## Searching crystals of four elements for a crystal of given effective hole mass

Among 11 crystals of four elements, find one with an effective hole mass of 0.56 mₑ (tolerance 0.09 mₑ). Calculations: LDA in SIESTA, one candidate per run. Relaxation was done separately, with PBEsol.

Previous calculations provide the minimum direct gap for each candidate, listed below.

| candidate | minimum direct gap (eV) |
|---|---|
| Ga5SbAs2P2 (Cm) | 0.4 |
| MgPb3Te2Se2 (P3m1) | 1.0 |
| Sr2NbBiO6 (I4/m) | 2.1 |
| Mn2CuBiSe4 (Cm) | 0.7 |
| Al2GaIn2As5 (Cm) | 0.5 |
| YAlGa2N4 (Pm) | 1.9 |
| Hf2SiGeO8 (P-4m2) | 3.0 |
| CsNbWO6 (Imma) | 2.9 |
| Li2CdSiSe4 (I-4) | 2.5 |
| InBiC3N6 (R3c) | 2.6 |
| YSc2Ga3N6 (Cm) | 1.1 |

Going by past results for crystals of four elements, those with a larger minimum direct gap mostly show a larger effective hole mass, and the candidate is chosen accordingly. Starting with Hf2SiGeO8: 3.44 mₑ. Above the target. A smaller minimum direct gap is tried with Ga5SbAs2P2 (0.4 eV), which gives 0.09 mₑ. By a linear estimate the target needs a minimum direct gap of about 0.8 eV. I ran Mn2CuBiSe4 (0.7 eV), the nearest remaining, and got 1.33 mₑ. A straight line through the last two results puts the target at a minimum direct gap of about 0.5 eV. Closest among those left is Al2GaIn2As5 (0.5 eV), which gives 0.10 mₑ. The search stops here with no candidate found. Both the data so far and the guiding rule point to a minimum direct gap between 0.5 eV and 0.7 eV. No untried crystal has one in that range. The closest after four runs was the value for Al2GaIn2As5, 0.10 mₑ.